Aim: find the biaxial strain in the (0001) plane at which HfS2 (CdI2 type) has an in-plane stress of -2.73 GPa, within 0.50 GPa. Calculations with PBE+D3(BJ) in GPAW. Only the following settings are open for runs: -3, -1.5, +1.5 and +3 %.

Starting at -3 %, the result is -5.72 GPa.

With the value too low, -1.5 % is taken next, since more stretching needs more tensile stress. Obtained: -2.70 GPa. That meets the target -2.73 GPa within tolerance. Search stopped after two runs.